**A target band gap among sheets that contain hafnium**

Calculations with r2SCAN in VASP 6.6.1 are used to find which of 10 sheets that contain hafnium reaches a band gap of 0.399 eV, within 0.040 eV. We go through the candidates one by one.

Before we begin, it helps to see what is known. Earlier calculations give the following mean nearest-neighbour distances for the candidates.

| candidate | mean nearest-neighbour distance (Å) |
|---|---|
| HfSnS4 | 2.5470 |
| Hf4TeS7 | 2.5616 |
| HfSnTe2Se2 | 2.7391 |
| Hf2TeSe2S | 2.6378 |
| HfSnTe4 | 2.9006 |
| HfSnSe4 | 2.6830 |
| HfMoTe4 | 2.7829 |
| ZrHfTe2S2 | 2.6572 |
| HfPtSe3S | 2.5145 |
| Hf3TiS8 | 2.4868 |

We can make use of earlier results for sheets that contain hafnium. In those, the mean nearest-neighbour distance and the band gap mostly move in opposite directions, so a larger mean nearest-neighbour distance points to a smaller band gap.

We start the search with HfMoTe4 and obtain 0.000 eV. The value is below the target. We therefore choose HfSnSe4, which has a smaller mean nearest-neighbour distance of 2.6830 Å, and obtain 0.000 eV. We are below the target, so the next crystal should have a smaller mean nearest-neighbour distance. HfSnS4 fits, with 2.5470 Å, and gives 0.724 eV. The last two results define a straight line. It reaches the target at a mean nearest-neighbour distance of roughly 2.6080 Å, so we take Hf2TeSe2S, with 2.6378 Å. The result is 0.474 eV. A linear estimate from the last two results points to a mean nearest-neighbour distance of about 2.6650 Å. Among the remaining crystals, ZrHfTe2S2 is closest at 2.6572 Å, and it yields 0.000 eV. In all, five runs were made, and none produced the crystal we were after. The rule that steered the search, read together with these results, places the wanted mean nearest-neighbour distance between 2.6378 Å and 2.6572 Å. No untried candidate has a value there. The closest was Hf2TeSe2S, at 0.474 eV.